A crystal with a chosen Debye temperature among crystals that contain titanium

To identify which of 10 crystals that contain titanium has a Debye temperature of 824.14 K within 10.00 K, we calculate the candidates one at a time with PBEsol in the unnamed code. For each candidate, the volume per atom is known from earlier calculations and appears in the table below.

```
candidate	structure	volume per atom (Å³)
Ti3InN2	P6_3/mmc	12.4
Ti2NbN3	I4/mmm	9.7
BaTiO3	cubic perovskite	12.5
HfTi2CN2	I4mm	10.3
Ti2TaMoSi4	Pmm2	14.7
Ti3Al2RuN2	P3m1	12.9
Ti3Al3C5	P6_3/mmc	10.5
HfTi2MoN4	P4mm	10.0
Ti2Al3C4	P6_3/mmc	10.6
TiNbSi3Ge	C2	14.5
```

In earlier results for crystals that contain titanium, the Debye temperature is mostly lower where the volume per atom is larger. This guides which candidate we examine next.

1. The first candidate, HfTi2MoN4, gives 620.01 K.
2. Since the result is too low, the next candidate has a smaller volume per atom. For Ti2NbN3 (9.7 Å³), we obtain 823.19 K.

This crystal therefore matches the target of 824.14 K, and the search stops after two runs.